## Crystals that contain silicon: selection by minimum direct gap

Which of 9 crystals that contain silicon has a minimum direct gap of 4.4 eV, within 0.2 eV? To answer this, the minimum direct gap is computed with MS2, using VASP 6.6.1, for one candidate at a time. The crystal structures were relaxed beforehand with a different method, PBEsol. Before the search, the mean atomic mass of all candidates is known. The values are given below.

| candidate | structure | mean atomic mass (u) |
|---|---|---|
| MgAg2SiS4 | I-4 | 49.55 |
| Si3Ge3N8 | C2 | 29.59 |
| Si4GeC5 | I-4 | 24.50 |
| Sr2Ca2SiGe | Pmn2_1 | 59.35 |
| SiGeO4 | P6_3mc | 27.45 |
| Si2GeN4 | Pm | 26.40 |
| SiSn | zinc blende | 73.40 |
| GeSiC2 | R3m | 31.18 |
| Ru2Si3 | P-4c2 | 57.28 |

Earlier results for crystals that contain silicon show that those with a higher mean atomic mass mostly have a smaller minimum direct gap. This guides the choice of candidates.

1. For the first candidate, SiGeO4 (P6_3mc), the calculated minimum direct gap is 4.7 eV.
2. Since the result is above the target, a crystal with a higher mean atomic mass is chosen next. This is GeSiC2, whose mean atomic mass is 31.18 u, and its result is 2.3 eV.
3. Since the result is below the target, a crystal with a lower mean atomic mass is chosen next. This is Si3Ge3N8, whose mean atomic mass is 29.59 u, and its result is 3.3 eV.

The interval from 27.45 u to 29.59 u is where, according to the results and the guiding rule, the mean atomic mass of the wanted crystal should lie. None of the candidates not yet computed falls inside it, and the search therefore ended without a result. Its closest approach was SiGeO4 (P6_3mc), at 4.7 eV.